We search 14 crystals that contain gold for one with a density of 9.2 g/cm³ within 0.4 g/cm³, calculating density with HSE06 in VASP 6.6.1 for one candidate at a time.

The following table lists the known mean atomic mass of each candidate.

```
candidate    structure  mean atomic mass (u)
LaAlAu2O4         C2/m                  78.0
Au3Sn            Fm-3m                 177.4
Au3Rh       Cu3Au type                 173.5
Sr2AuAs        Heusler                 111.8
GaAuHg2Te4         I-4                 147.3
Au2S             Pn-3m                 142.0
AlAuSeS     I2_12_12_1                  83.7
In3AuP2Te2       P-4m2                 107.3
AuIrSe2           R-3m                 136.8
Al2CuAuSe4         I-4                  78.8
AlCd2AuTe4       I-42m                 119.9
AlAuHg2S4        I-42m                  94.2
GaAuS2            R-3m                  82.7
Au2Se            Pn-3m                 157.6
```

Earlier results for crystals that contain gold show that a higher mean atomic mass mostly accompanies a higher density. This trend guides the choice of candidates.

1. For AlAuHg2S4, the first candidate, the calculated density is 6.7 g/cm³.
2. The result is too low. Next is a crystal with a higher mean atomic mass: AlCd2AuTe4, with 119.9 u. It gives 6.1 g/cm³.
3. The rule of thumb fails for AlCd2AuTe4, showing that mean atomic mass is an incomplete guide. Further candidates are evaluated. Since the value is too low, GaAuHg2Te4 is taken next for its higher mean atomic mass of 147.3 u. The result is 7.5 g/cm³.
4. The value falls short of the target. Au2Se, whose mean atomic mass is higher at 157.6 u, is calculated next. It gives 9.1 g/cm³.

The crystal therefore matches the target of 9.2 g/cm³ within tolerance, after four runs.